Question: at which biaxial strain in the (10-10) plane does the strain normal to the plane of NiPd (WC type) reach 0.752 %, within 0.200 %? Answered with PBE calculations in GPAW. Only the settings -1.5, -0.75, +0.75 and +1.5 % are open for runs.

Run 1 at -1.5 % yields 1.766 %. Current value: too high. It is known that a crystal that is stretched in a plane usually gets thinner across it. This points to -0.75 % as the next setting, and it gives 0.853 %. That is near enough to 0.752 %, so the search ends after two runs.